## Screening of crystals that contain chlorine by minimum direct gap

The aim was to find which of 8 crystals that contain chlorine had a minimum direct gap of 5.06 eV, within 0.20 eV. The minimum direct gap was calculated with PBEsol+D3 in SIESTA 5.4.2 for one candidate at a time. The atomic positions and cell shapes were taken from an earlier relaxation with PBEsol. The table below gives the known mean atomic mass of each candidate.

```
candidate,structure,mean atomic mass (u)
Cs2Sn2Br3Cl3,P-4m2,84.93
LiH2ClO,Cmcm,12.08
Cs2Pb2Br3Cl3,P-4m2,102.63
Cs2Ge2Br3Cl3,P-4m2,75.71
Cs2Sr2Br3Cl3,P-4m2,78.71
Na2MgCl4,Pbam,30.30
MgAg6Cl8,Fm-3m,63.67
CsRbPb2Cl6,Pmn2_1,84.55
```

Earlier work on crystals that contain chlorine had shown a general tendency for a higher mean atomic mass to accompany a smaller minimum direct gap, and the search followed this tendency. The first calculation, for Cs2Pb2Br3Cl3, yielded 1.61 eV. The value lay below the target, so the search moved to a lower mean atomic mass. For MgAg6Cl8, with 63.67 u, the calculation gave 1.22 eV. The result for MgAg6Cl8 moved away from the target, contrary to the rule of thumb, which showed that the mean atomic mass was not the only factor. Being too low, the result led to the choice of LiH2ClO, a crystal with a lower mean atomic mass of 12.08 u, which yielded 5.57 eV. As the value exceeded the target, the next candidate was Na2MgCl4, whose mean atomic mass was higher at 30.30 u. The result was 5.09 eV. With this result the search was complete, as the crystal met the target.